## What share of Pb replaced by Sn gives MgPbSe2 (R-3m) the band gap we want?

At which share of Pb replaced by Sn does the band gap of MgPbSe2 (R-3m) reach 0.82 eV, give or take 0.02 eV? Calculations with PBE in Quantum ESPRESSO can answer that. The choice is limited to the settings that can actually be calculated, namely 0, 33.3, 66.7 and 100 %.

The search opens at 66.7 %, with a result of 0.55 eV.
That is too low, and a single run does not show which way to go, so the next run is at 33.3 %. It gives 0.66 eV.
That step went the right way but not far enough, so the next run is at 0 %, further on. It gives 0.81 eV.
This is close enough to the target of 0.82 eV, and the search stops.